Using FLEUR MaX-R8.1 with PBEsol+SOC, we go through 9 crystals that contain molybdenum, one at a time, to find a density of states near the Fermi level of 0.552 states/eV per atom within 0.010 states/eV per atom. The geometries used here come from an earlier relaxation with PBEsol. The table below gives the known mean atomic mass of each candidate.

| candidate | structure | mean atomic mass (u) |
|---|---|---|
| Cu2RuMo | P4/mmm | 81 |
| AgMo | Cmmm | 102 |
| VMoC2 | P-3m1 | 43 |
| TaMo2 | I4/mmm | 124 |
| IrMo | Pmma | 144 |
| Nb2RuMo | P4/mmm | 96 |
| TiMo2 | I4/mmm | 80 |
| WMo2 | I4/mmm | 125 |
| Ti2RuMo | P4/mmm | 73 |

In earlier results for crystals that contain molybdenum, mean atomic mass and density of states near the Fermi level mostly move in opposite directions: a higher mean atomic mass tends to mean a lower density of states near the Fermi level. We start with TiMo2, whose density of states near the Fermi level comes out as 0.774 states/eV per atom. Since the result is above the target, we pick a crystal with a higher mean atomic mass, namely WMo2 (125 u). It gives 0.558 states/eV per atom. This crystal is the one we were looking for, and the search stops here.